### Matching a target ionisation energy among films with (100) faces

Which of 14 films with (100) faces had an ionisation energy of 5.953 eV, to within 0.100 eV, was determined by calculating one candidate at a time with HSEsol in VASP 6.6.1. Before these calculations, all structures had been relaxed using r2SCAN.

The following table gives the band gap of the candidates, as found in earlier calculations.

```
candidate        crystal structure    film  band gap (eV)
SrBiIO2(100)                  Cmcm  11.7 Å            2.6
HfTiO4(100)                  I-4m2   5.8 Å            4.1
Sr2TiSnO6(100)                I4/m   5.6 Å            4.5
HfSiSe(100)                 P4/nmm   7.2 Å            0.2
BeO(100)                  P4_2/mnm  11.5 Å            7.2
ScIn2N3(100)                Cmc2_1  16.0 Å            2.2
LaZnSbO(100)                P4/nmm   4.2 Å            1.2
AlIn2As3(100)                I-4m2  10.5 Å            1.4
MgZn3CdSe5(100)               Imm2   4.1 Å            3.1
GaIn2SbAs2(100)               Imm2   8.6 Å            1.6
Al4InSb4P(100)                 I-4   9.6 Å            0.9
Sc2GeTe4(100)                I-4m2   5.8 Å            1.4
Cd5TeSe2S2(100)              I-4m2   8.6 Å            1.9
YSc2InN4(100)               I4/mmm  11.6 Å            1.9
```

Since earlier results for films with (100) faces had mostly paired a larger band gap with a higher ionisation energy, this relation was used to pick the next candidate. First, HfTiO4(100) was calculated, giving 7.761 eV. The result exceeded the target, and AlIn2As3(100), whose band gap was 1.4 eV, was chosen for its smaller band gap. It gave 5.417 eV. A result that low called for a larger band gap. The next candidate, Cd5TeSe2S2(100), with a band gap of 1.9 eV, gave 6.002 eV. The target was met by Cd5TeSe2S2(100), at 6.002 eV, after three runs.